Screening of crystals of space group Cm that contain germanium for a target minimum optical phonon frequency

Among 15 crystals of space group Cm that contain germanium, which one reaches a minimum optical phonon frequency of 99.81 cm⁻¹ within 3.00 cm⁻¹? PET-MAD-S 1.6 calculations in UPET 0.3.1 test one candidate at a time.

The table gives the bulk modulus of the candidates, known from earlier calculations.

| candidate | bulk modulus (GPa) |
|---|---|
| GeSnTeS | 24 |
| Ge5Sn7 | 48 |
| Ge3Sn5Pb2 | 44 |
| TaW3Si6Ge2 | 180 |
| Si8GeC3 | 94 |
| Ge2SnTe2S | 26 |
| VW3Si6Ge2 | 188 |
| NbW3Si6Ge2 | 181 |
| PtGe4Te3Se2 | 49 |
| GaGeSn2 | 55 |
| W4Si5Ge3 | 192 |
| Si7Ge5 | 80 |
| Si3Ge4Pb | 66 |
| Si4Ge5Sn2C | 76 |
| Ge4Sn4Te7Se | 26 |

For crystals of space group Cm that contain germanium, earlier results link a higher bulk modulus to a higher minimum optical phonon frequency in most cases. The choice of the next candidate follows this trend.

1. First comes PtGe4Te3Se2. Its minimum optical phonon frequency is 37.62 cm⁻¹.
2. The value is too low. With a higher bulk modulus of 181 GPa, NbW3Si6Ge2 is next and gives 111.08 cm⁻¹.
3. Drawing a straight line through the last two results gives a bulk modulus of about 161 GPa. TaW3Si6Ge2, with 180 GPa, lies nearest and yields 108.76 cm⁻¹.
4. This is too high, so the next candidate has a lower bulk modulus: Si8GeC3, at 94 GPa. It gives 68.84 cm⁻¹.

The search ends without a match. From the results so far and the rule that guided the search, the wanted crystal should have a bulk modulus between 94 GPa and 180 GPa, yet no untried candidate falls in that range. The closest result was 108.76 cm⁻¹, for TaW3Si6Ge2.